The pressure at which Ba3ZrTi2O9 (Pmm2) attains a given minimum direct gap

At what pressure does the minimum direct gap of Ba3ZrTi2O9 (Pmm2) come to 2.259 eV, within 0.020 eV? This is settled by calculations with RPBE in VASP. The geometries come from an earlier relaxation with r2SCAN. Runs could be performed at 0, 4, 8 and 16 GPa and at no other settings.

A first calculation at 0 GPa gives 2.556 eV. The value from the first run, made at an extreme setting, exceeds the target. With the search thus confined to one side, 8 GPa follows and gives 2.490 eV. Since the last step fell short in the right direction, the next run goes on to 16 GPa and gives 2.253 eV. This falls within the tolerance, which concludes the search.

The runs described above are listed below in the order in which they were made.

```
pressure (GPa)  minimum direct gap (eV)
0                                 2.556
8                                 2.490
16                                2.253
```